The aim is to find, among 8 crystals with the rutile structure, a crystal whose lattice parameter c comes to 3.20 Å within 0.01 Å. The lattice parameter c of one candidate at a time is calculated with r2SCAN+D3(BJ)-ATM in the unnamed code. Each candidate's mean atomic mass was already known, and these values are collected below.

```
candidate  mean atomic mass (u)
SnO2                       50.2
RuO2                       44.4
GeO2                       34.9
IrO2                       74.7
VO2                        27.6
SiO2                       20.0
HfO2                       70.2
MgH2                        8.8
```

In earlier results for crystals with the rutile structure, a larger lattice parameter c mostly appears together with a higher mean atomic mass, and the search used this relation to decide which candidates to calculate.

The search begins with VO2, and the calculation gives 2.83 Å. The value falls short, so HfO2 is calculated next, as its mean atomic mass of 70.2 u is higher. This gives 3.22 Å. Since the value lies above the target, the search moves to a lower mean atomic mass and takes RuO2 (44.4 u), which yields 3.10 Å. The result is too low. A crystal with a higher mean atomic mass is chosen next, namely SnO2, with 50.2 u, and the calculation gives 3.20 Å. This crystal is the one that was looked for, and the search stopped here.